Tuning the in-plane stress of Si2Ge3 (R-3m) by biaxial strain in the (0001) plane

To find the biaxial strain in the (0001) plane at which Si2Ge3 (R-3m) had an in-plane stress of -4.096 GPa, within 0.400 GPa, a series of PET-OMAD-S calculations was run in UPET 0.3.1. The calculations were restricted to the settings -2.4, -1.2, +1.2 and +2.4 %, and no other values were accessible.

The search began at +2.4 %, which gave 3.690 GPa. Because more stretching needs more tensile stress, and the value obtained so far was too high, the appropriate next setting was +1.2 %. It gave 1.903 GPa. A linear estimate from the last two runs put the target at about -2.8 %, so the next run was made at the nearest available setting, -2.4 %. It gave -4.282 GPa. That value was close enough to -4.096 GPa, and no further runs were made. In total the search took three runs.